For MoS2 (P6_3/mmc), the number of layers is sought at which the band gap comes to 1.013 eV (within 0.040 eV). The runs use LDA in FLEUR. Before these calculations, each structure was relaxed with rev-vdW-DF2. The accessible settings are limited to 1, 2, 3 and 4 layers.

A first run at 1 layer yields 1.746 eV.

The value from the first run, taken at an end of the range, is too high. This leaves the settings on one side only, and 2 layers comes next, giving 1.238 eV.

The change was in the right direction but too small, so the next run is further on, at 4 layers. It gives 0.939 eV.

The target lies between the results at 2 layers and 4 layers, so the next run is at 3 layers. It gives 1.041 eV.

The target 1.013 eV is met within the tolerance, and the search ends.

The runs above, listed in the order in which they were carried out:

```json
[
  {"layers": 1, "band gap (eV)": 1.746},
  {"layers": 2, "band gap (eV)": 1.238},
  {"layers": 4, "band gap (eV)": 0.939},
  {"layers": 3, "band gap (eV)": 1.041}
]
```